Among 8 crystals that contain aluminium, we looked for a crystal with a density of 3.0 g/cm³, within 0.1 g/cm³. Each candidate was calculated separately with GFN1-xTB in tblite 0.8.0.

The following table lists the mean atomic mass, already known for each candidate.

| candidate | mean atomic mass (u) |
|---|---|
| AlGa6As7 (R3m) | 69 |
| Al2AsP (Cm) | 40 |
| AlGaAsP (Pc) | 51 |
| Al5As2P3 (Cm) | 38 |
| AlGa3As3P (Cm) | 61 |
| Al3Ga2As5 (Imm2) | 60 |
| Al5GaAs3P3 (Cm) | 44 |
| Al7As5P2 (R3m) | 45 |

We used a trend seen in earlier results for crystals that contain aluminium: a higher mean atomic mass mostly went with a higher density.

The search began with AlGaAsP. Its density was calculated as 3.8 g/cm³. Since the value was too high, the next candidate had a lower mean atomic mass. This was Al5As2P3, with a mean atomic mass of 38 u, and it gave 2.9 g/cm³. This was the crystal we had been looking for, and the search ended there.